Finding the shear strain between [001] and [110] that gives AgSn3 (Cu3Au type) a chosen Fermi velocity

For AgSn3 (Cu3Au type), we search for the shear strain between [001] and [110] that gives a Fermi velocity of 8.279 ×10⁵ m/s within 0.020 ×10⁵ m/s. The calculations use PBEsol in FLEUR. Before these calculations, the crystal structures are relaxed with PBE. The available settings are 0, +1.5, +3 and +4.5 %, and no others.

At 0 %, the first run yields 8.334 ×10⁵ m/s.

A first result above the target at the outermost setting leaves only one direction open. The search therefore turns to +1.5 % and finds 8.279 ×10⁵ m/s.

This lies within the tolerance of the target, so the search ends.